# The volume per atom of crystals of space group I4_1/amd that contain germanium: a screening for a specified value

The question is which of 13 crystals of space group I4_1/amd that contain germanium has a volume per atom of 18.6 Å³, within 0.6 Å³. The volume per atom is calculated for one candidate at a time with PBEsol in VASP. The following table lists the candidates with their previously known mean atomic mass.

```
candidate  mean atomic mass (u)
Ge2C                      52.42
LiGe                      39.78
SiGeO4                    27.45
SiGe2                     57.78
Si2Ge                     42.93
BaGe2                     94.20
GeO2                      34.88
HfGeO4                    52.52
Pt4SiGe                  146.84
LaGe2                     94.72
Ge                        72.63
Ge2Sn                     87.99
Cu2GeO4                   37.67
```

The choice of the next candidate is guided by earlier results for crystals of space group I4_1/amd that contain germanium, in which a higher mean atomic mass is mostly accompanied by a larger volume per atom.

The first candidate is HfGeO4, with a calculated volume per atom of 11.5 Å³. Because the result lies below the target, the choice falls on a crystal with a higher mean atomic mass, namely BaGe2 (94.20 u). The calculated value is 27.3 Å³. On a linear estimate from the last two results, the target corresponds to a mean atomic mass of about 71.25 u. The nearest remaining candidate is Ge, with 72.63 u. It gives 18.4 Å³. This crystal is therefore the one sought, and the search ends here.